### Search for the pressure that yields a target shortest interatomic distance in OsSb2 (Pnnm)

The pressure required for the shortest interatomic distance of OsSb2 (Pnnm) to reach 2.614 Å, within a tolerance of 0.001 Å, is located by a series of PBEsol runs in the unnamed code. Only the settings 0, 0.3, 0.7 and 1.5 GPa were accessible to the calculations.

An initial run at 0 GPa yields 2.624 Å. Because pressure usually brings the atoms closer together and the current value was too high, 0.7 GPa was chosen for the next run, giving 2.620 Å. The target is estimated at roughly 1.75 GPa by a straight line through the last two points. The calculation is performed at the nearest available setting, 1.5 GPa, giving 2.615 Å. The tolerance is therefore satisfied, and the search was completed after three runs.